**The biaxial strain in the (0001) plane at which Mo4SeS7 (P3m1) reaches a target density**

Calculations with MACE-MPA-0+D3(BJ) in MACE were used to find the biaxial strain in the (0001) plane at which Mo4SeS7 (P3m1) has a density of 5.397 g/cm³, within 0.006 g/cm³. No setting other than -1.5, -1, -0.5 and 0 % is accessible to the calculations.

At -0.5 %, the first calculation gave 5.314 g/cm³. So far the result is too low. It is known that stretching a crystal usually lowers its density. The search therefore moves to -1.5 %. There the value is 5.395 g/cm³. This meets the tolerance. In total, the search required two runs.